For WSe2 (P6_3/mmc), the ionisation energy depends on the number of layers. Runs with HSE06@PBE in GPAW 26.7.0 are used to find where it equals 5.02 eV, within 0.01 eV. A separate relaxation with rev-vdW-DF2 supplied the crystal structures. Only the settings 1, 2, 3 and 5 layers can be computed.

The first run, at 3 layers, gives 5.07 eV. This is too high. One run does not show which way to go, so a second run follows at 2 layers. It gives 5.19 eV. This moved the result further from the target. The opposite side is tried next, at 5 layers, with a result of 5.02 eV. The result falls within the tolerance around the target. The search is complete after three runs.